# Finding the biaxial strain in the (010) plane that gives NiPtSi2 (Pmn2_1) the wanted mean nearest-neighbour distance

The aim is to locate the biaxial strain in the (010) plane for which NiPtSi2 (Pmn2_1) has a mean nearest-neighbour distance of 2.324 Å, accurate to 0.002 Å, and UPET calculations at the PET-OMAD-S level serve this purpose. Only the settings -3.6, -2.4, -1.2 and 0 % are accessible to the calculations, which restricts the comparison to these points.

Starting at -2.4 %, one obtains 2.329 Å.

The result so far was too high, and since stretching a crystal usually moves its atoms apart, the next run used -3.6 %, which gave 2.320 Å. The search thus closed without success. Between the adjacent settings -3.6 % and -2.4 % the result passes through the target of 2.324 Å, yet neither of them lies within the tolerance. The nearer is -3.6 %, which gives 2.320 Å, and linear interpolation between the two results points to a setting of about -3.1 %.